## Screening crystals that contain magnesium for a target band gap

Here is how I searched 10 crystals that contain magnesium for a band gap of 3.59 eV, within 0.10 eV. The runs used PBE in GPAW 26.7.0, one candidate at a time.

These are the formation energies from earlier calculations, one per candidate.

```json
[
  {"candidate": "Mg2Zn3Hg3S8 (P3m1)", "formation energy (eV/atom)": -0.71},
  {"candidate": "Mg6Te2SeS3 (P3m1)", "formation energy (eV/atom)": -1.17},
  {"candidate": "Mg2AsCl (P3m1)", "formation energy (eV/atom)": -1.03},
  {"candidate": "MgCd2O3 (Cm)", "formation energy (eV/atom)": -1.53},
  {"candidate": "MgPbSeS (P4/mmm)", "formation energy (eV/atom)": -0.77},
  {"candidate": "MgCo6Ge6 (P6/mmm)", "formation energy (eV/atom)": -0.23},
  {"candidate": "Ba2MgS3 (P-6)", "formation energy (eV/atom)": -1.55},
  {"candidate": "Mg3Se2S (Imm2)", "formation energy (eV/atom)": -1.31},
  {"candidate": "Mg2Cu4SiSn (P-3m1)", "formation energy (eV/atom)": -0.05},
  {"candidate": "Mg2Zn2HF7 (Cm)", "formation energy (eV/atom)": -2.56}
]
```

Earlier results for crystals that contain magnesium show that those with a higher formation energy mostly have a smaller band gap. I used that to pick the next candidate. The first candidate was Mg2Cu4SiSn. Its band gap came out at 0.00 eV. That is too low, so I picked a crystal with a lower formation energy: Ba2MgS3, at -1.55 eV/atom. It gave 1.41 eV. The result was below the target. So I went to a lower formation energy and chose Mg2Zn2HF7 (-2.56 eV/atom). That gave 4.66 eV. The search came up empty after three runs. For a target of 3.59 eV, the results and the search rule say the formation energy should lie between -2.56 eV/atom and -1.55 eV/atom. No untried candidate does. Mg2Zn2HF7 was the closest, at 4.66 eV.